Among 12 crystals with the cubic perovskite structure, we look for a shear modulus of 91.5 GPa, within 3.0 GPa. One candidate at a time, PET-OMat-S calculations in UPET give the shear modulus.

The table below lists the mean nearest-neighbour distance of each candidate from earlier calculations.

```
candidate,mean nearest-neighbour distance (Å)
YCoO3,2.0161
RbCuF3,2.2409
SrNbO3,2.2140
TlBiO3,2.3404
RbGeBr3,3.0206
NbPbO3,2.2250
CrPbO3,2.1142
VAlO3,1.9713
CsPbI3,3.4625
SrHfO3,2.2405
KSnF3,2.5593
SnPbO3,2.2346
```

Earlier results for crystals with the cubic perovskite structure show that those with a larger mean nearest-neighbour distance mostly have a lower shear modulus. We use this to guide the choice.

1. For TlBiO3, the first candidate, we get 50.3 GPa.
2. Since the value is too low, we try VAlO3, which has a smaller mean nearest-neighbour distance (1.9713 Å). It gives 90.8 GPa.

This is the crystal we look for, and no further candidates are needed.